Here the aim is to find, among 8 crystals that contain lead, one with a maximum zone-centre phonon frequency without LO shift of 718 cm⁻¹, within 20 cm⁻¹. The calculations use MACE-MPA-0 in MACE and cover one candidate at a time.

Below, the bulk modulus of each candidate is given. All values stem from earlier calculations.

```
candidate   structure  bulk modulus (GPa)
CaCu2PbSe4        I-4               41.62
Pb2SeS           Pmmn               46.61
BePbN2          I-42d              156.09
MnCo2Pb       Heusler              154.51
V3PbO8           Cmmm              189.96
LiGaPb2O6       P-31m              129.70
ZrHfPb2O6         R3m              126.12
MgSnPbSe3        P3m1               49.81
```

Earlier results for crystals that contain lead show that those with a higher bulk modulus mostly have a higher maximum zone-centre phonon frequency without LO shift. This guides the choice.

Pb2SeS is the first candidate. Its maximum zone-centre phonon frequency without LO shift is 188 cm⁻¹. This lies below the target. A crystal with a higher bulk modulus is tried next: BePbN2, at 156.09 GPa. The result is 595 cm⁻¹. On a straight line through the last two points, the target lies at a bulk modulus of about 189.18 GPa. V3PbO8, with 189.96 GPa, is nearest among those left. Its result is 714 cm⁻¹. This crystal is the one sought. The search took three runs.